## Which uniaxial strain along z gives Al2Au (Fm-3m) the wanted volume per atom

We search for the uniaxial strain along z that brings the volume per atom of Al2Au (Fm-3m) to 18.10 Å³, with a tolerance of 0.04 Å³. Each run uses PBEsol in the unnamed code. Only the settings -3, -2, -1.5, -1, -0.5, 0, +0.5, +1, +2.5 and +3 % are available for runs.

The first run, at 0 %, gives 18.03 Å³. The value so far is too low. Since stretching a crystal usually gives it more volume, the next run uses +1 %. It gives 18.21 Å³.

The last two runs define a line that meets the target near +0.39 %. Running at +0.5 %, the nearest setting, gives 18.12 Å³. The value is close enough to the target, so the search ends after three runs.